**The minimum direct gap of Y3InN4 (R-3m) as a function of biaxial strain in the (0001) plane**

The aim is to determine at which biaxial strain in the (0001) plane the minimum direct gap of Y3InN4 (R-3m) reaches 1.58 eV, within 0.01 eV. This is addressed with calculations at the PBE level in the unnamed plane-wave code. Calculations are available only at -2.4, -1.2, 0, +1.2 and +2.4 %.

The first run, at 0 %, gives 1.50 eV. The value lies below the target, but with only one point the direction in which to proceed is undetermined. A run at +2.4 % gives 1.62 eV. A straight line through the last two runs reaches the target at about +1.6 %. The nearest available setting lies at +1.2 %, where the result is 1.59 eV. The value is thus close enough to the target of 1.58 eV, and the search concludes.